The question for Mg3BiSb (P3m1) is at which biaxial strain in the (0001) plane its in-plane stress reaches -1.7 GPa, within 0.2 GPa. I am answering it with r2SCAN calculations in the unnamed code. I have set up calculations at -1.6, -0.8, +0.8 and +1.6 % only. Settings between these values are not possible.

My first calculation was at +0.8 %. The result is 0.8 GPa. The value so far was too high. Since more stretching needs more tensile stress, I moved to -0.8 %, on the side this points to, and obtained -0.9 GPa. From a straight line through the two most recent points, the target should be near -1.55 %. Running at -1.6 %, the closest available setting, gives -1.8 GPa. This meets the target within the tolerance, so I concluded the search after three runs.

For reference, here are the runs from this report in the order in which I carried them out.

\begin{tabular}{lr}
\hline
strain (\%) & in-plane stress (GPa) \\
\hline
0.8 & 0.8 \\
-0.8 & -0.9 \\
-1.6 & -1.8 \\
\hline
\end{tabular}